This entry determines, by calculations with PBEsol in VASP, the share of Hf replaced by Nb that brings the lattice parameter a of HfN (rock salt) to 4.410 Å within 0.006 Å. Results can be obtained at 0, 25, 50, 75 and 100 % and at no other setting.

The initial run is made at 100 % and gives 4.378 Å. The search began at the end of the range. That first value was too low. So the remaining settings all lie on one side. Next comes 50 %, which gives 4.436 Å.

The straight line through the two most recent results meets the target at about 72 %. The nearest possible setting is 75 %, and it gives 4.407 Å. This falls within the tolerance of the target, so the search ends.